Searching crystals that contain titanium for a given maximum zone-centre phonon frequency without LO shift

We want to find, among 10 crystals that contain titanium, a crystal with a maximum zone-centre phonon frequency without LO shift of 803 cm⁻¹, allowing 30 cm⁻¹ either way. The maximum zone-centre phonon frequency without LO shift is calculated one candidate after another with PBE in Quantum ESPRESSO 7.5. The mean atomic mass is already known for every candidate and is listed in the table below.

```
candidate     structure  mean atomic mass (u)
TiBe          CsCl type                  28.4
Ti2AlCuO6            R3                  28.2
TiC3O8             C2/m                  17.7
SrTiO3             Amm2                  36.7
TiPtSn     half-Heusler                 120.6
Ti2PBr            P-6m2                  51.7
Ti2O3              R-3m                  28.7
ZrTi2            P6/mmm                  62.3
Ti3Sb             Pm-3n                  66.3
TiTa               Cmmm                 114.4
```

For crystals that contain titanium, earlier results indicate that mean atomic mass and maximum zone-centre phonon frequency without LO shift mostly run against each other. A higher mean atomic mass tends to mean a smaller value of maximum zone-centre phonon frequency without LO shift, and we let this steer the search.

Beginning with TiC3O8, we find 1063 cm⁻¹. The value lies above the target, so the next candidate should have a higher mean atomic mass. We take Ti2PBr, with 51.7 u, and obtain 364 cm⁻¹. If the last two results are joined by a straight line, the target falls at a mean atomic mass of about 30.3 u. The remaining candidate closest to this is Ti2O3, with 28.7 u, and we find 872 cm⁻¹. Since the result is too high, we choose SrTiO3 (Amm2), whose mean atomic mass of 36.7 u is higher. The calculation gives 548 cm⁻¹. We now check whether any candidate remains worth computing. The results collected so far, interpreted through the rule that guided the search, indicate that the wanted crystal has a mean atomic mass between 28.7 u and 36.7 u. Among the untried candidates there is none with a mean atomic mass in that range, so the search for 803 cm⁻¹ ends here after four runs. The closest value we reached was 872 cm⁻¹, belonging to Ti2O3.